### Adjusting biaxial strain in the (0001) plane to reach a set in-plane stress for Si7Ge (R3m)

Calculations with CHGNet 0.3.0 in the chgnet package are used to find the biaxial strain in the (0001) plane at which the in-plane stress of Si7Ge (R3m) equals 0.92 GPa to within 0.20 GPa. Runs can only be made at the following settings: -2, -1, +1 and +2 %.

The first run, at -1 %, gives -1.37 GPa.

The result so far is too low, and more stretching needs more tensile stress. On that basis the search continues with +2 %, which returns 1.54 GPa.

A straight line through the two latest points meets the target near +1.4 %, so +1 % is chosen. Result: 0.98 GPa.

This is within tolerance of the target, and the search ends.